Density of Ge (diamond) as a function of biaxial strain in the (001) plane

Which biaxial strain in the (001) plane brings the density of Ge (diamond) to 5.20 g/cm³? We accept results within 0.01 g/cm³. Each run is done with VASP at the PBEsol level. Runs can be done at 0, +0.5, +1 and +1.5 % and nowhere else. Any answer has to come from one of these settings.

Run 1 is at 0 % and gives 5.29 g/cm³. The search stands at a value that is too high. It is known that stretching a crystal usually lowers its density. Following that, the next setting is +0.5 %. It gives 5.25 g/cm³. A straight line through the last two runs reaches the target at about +1.12 %. The nearest available setting is +1 %, which gives 5.22 g/cm³. A linear estimate from the last two points puts the target near +1.33 %. We run +1.5 %, the closest setting. It gives 5.19 g/cm³. This value is close enough to the target of 5.20 g/cm³. The search took four runs.